Among 9 crystals that contain silicon, we look for one whose minimum direct gap is 3.2 eV, allowing 0.1 eV. Each candidate's minimum direct gap is calculated in turn using rSCAN in Quantum ESPRESSO 7.5. The geometries were taken from an earlier relaxation with r2SCAN, a method different from the one used here.

What we know beforehand is the mean atomic mass of every candidate, listed here:

| candidate | structure | mean atomic mass (u) |
|---|---|---|
| Sr2Si | antifluorite | 68 |
| SiO2 | Fd-3m | 20 |
| Zr2HfSiO8 | Pm | 43 |
| Rb3SiH7 | P4/mbm | 27 |
| SiC | wurtzite | 20 |
| MgZnSi2O6 | C2/c | 24 |
| SiO2 | rutile | 20 |
| K3SiF7 | P4/mbm | 25 |
| TiSi2O6 | C2 | 22 |

Among crystals that contain silicon, a higher mean atomic mass has mostly gone together with a smaller minimum direct gap in earlier results. This trend, which we apply only within crystals that contain silicon, guides our choice. Rb3SiH7 is calculated first, and its minimum direct gap is 3.4 eV. The value is too high. A higher mean atomic mass should help, so we take Zr2HfSiO8, whose mean atomic mass is 43 u, and obtain 3.3 eV. The search is thus finished after two runs, since this crystal is the one we set out to find.